# Target formation energy among crystals that contain niobium

The aim is to find, among 12 crystals that contain niobium, one with a formation energy of −0.3590 eV/atom (tolerance 0.0600 eV/atom). Candidates are calculated one by one using PBE+D3(BJ) in VASP. Each candidate's mean atomic mass, known in advance, is as follows.

| candidate | mean atomic mass (u) |
|---|---|
| Ta3NbBr4N4 (P3m1) | 84.3 |
| Nb4Te3Se5 (P3m1) | 95.8 |
| NbAsO4 (Pmn2_1) | 38.6 |
| Nb3MoSe3S5 (Cm) | 64.3 |
| NbSbAs2Br2 (P-6m2) | 87.4 |
| Nb2W2SeS7 (P3m1) | 71.4 |
| Nb4Se5S3 (P3m1) | 71.9 |
| NbCoTe2 (P2_1/c) | 101.8 |
| ZrNbW2Se8 (P3m1) | 98.6 |
| ZrHf2Nb2S10 (Cm) | 63.6 |
| NbWO4 (Cm) | 56.8 |
| TaNb3Se8 (P3m1) | 91.0 |

Earlier results for crystals that contain niobium show that those with a higher mean atomic mass mostly have a higher formation energy, and this guided the choice of candidates.

Starting with NbWO4, the calculated formation energy is −2.0875 eV/atom. With the result too low, the next choice is NbCoTe2, which has a higher mean atomic mass (101.8 u). The calculation gives −0.3801 eV/atom. That matches −0.3590 eV/atom closely enough, so the search stops after two runs.